We have 8 crystals that contain aluminium and want one with a band gap of 2.00 eV, give or take 0.04 eV. The band gap is obtained from HSE06 calculations in VASP 6.6.1, for one candidate after another. We take the structures as relaxed with LDA, a separate method from the one behind the tabulated values.

As a guide, the following table lists the mean atomic mass of each candidate, which is known beforehand.

```
candidate   structure  mean atomic mass (u)
NaAlSeS           R3m                    40
AlB3P4          P-43m                    23
AlInP2            R3m                    51
Al2CS            P3m1                    25
Al3In3Sb5P         Cm                    89
Al3Ga2As5         R3m                    60
TaAlO4          P-4m2                    45
Al2InSb2As      I-4m2                    81
```

Among crystals that contain aluminium, a higher mean atomic mass has mostly gone together with a smaller band gap in earlier results, and we use this to choose.

For the first candidate, TaAlO4, the calculation gives 4.62 eV.

The value exceeds the target, so we turn to a crystal with a higher mean atomic mass. For Al3In3Sb5P, at 89 u, the result is 1.40 eV.

The linear estimate from the last two results places the target near a mean atomic mass of 81 u. The closest remaining candidate is Al2InSb2As, at 81 u, which yields 1.17 eV.

Here the rule of thumb fails, since Al2InSb2As moves the result away from the target. We bear in mind that the mean atomic mass is not all that counts and continue. To bring the value up, we pick Al3Ga2As5, whose mean atomic mass of 60 u is lower. This yields 1.98 eV.

Since the result lies within the tolerance, this is the crystal sought and no further candidates need checking.